Using PBE in VASP, we determined the biaxial strain in the (0001) plane required for the volume per atom of AlGaIn2O6 (R3) to equal 11.05 Å³ within 0.03 Å³. Runs are available at -4.5, -3, -1.5 and 0 % and at no other settings.

The search started at 0 %, where the value obtained was 11.26 Å³. The next setting, -3 %, was selected on physical grounds: the value so far was too high, and stretching a crystal usually gives it more volume. This run gave 10.87 Å³. The last two results, joined by a straight line, point to about -1.6 %. A calculation at the nearest available setting, -1.5 %, gave 11.07 Å³. The result is within the tolerance, and no further runs were needed. In total the search took three runs.